For B2SbAs (P-4m2), we seek the biaxial strain in the (001) plane that brings the volume per atom to 15.00 Å³, allowing a deviation of 0.03 Å³. The values come from UPET 0.3.1 calculations with PET-OMAD-S+D3(BJ). Calculations are available at -2.25, -1.5, -0.75 and 0 % and at no other settings.

Starting at -2.25 % gives a value of 14.79 Å³. So far the result is too low. It is known that stretching a crystal usually gives it more volume, and this points the search toward -0.75 %. The value there is 15.09 Å³.

A linear estimate from the last two results puts the target near -1.20 %. The closest setting that can be used is -1.5 %, where the result is 14.94 Å³. The neighbouring settings -1.5 % and -0.75 % bracket the target of 15.00 Å³, yet neither result lies within the tolerance. The closer of the two is -1.5 %, with 14.94 Å³. A straight line between the two results reaches the target at about -1.20 %.